Target: a volume per atom of 10.222 Å³ for W4MoN5 (Cm), within 0.020 Å³. The setting to vary is the pressure. All runs use revPBE in SIESTA 5.4.2. Only 0, 4, 8 and 12 GPa can be used. Other settings are not available for runs.

The search starts at 0 GPa. The result is 10.443 Å³. The value so far is too high. It is known that pressure lowers the volume per atom. The next setting is therefore 4 GPa. It gives 10.329 Å³. The last two runs define a straight line. It meets the target near 7.8 GPa. The run is made at 8 GPa, the nearest setting, and gives 10.220 Å³. That is close enough to 10.222 Å³. No further runs are needed.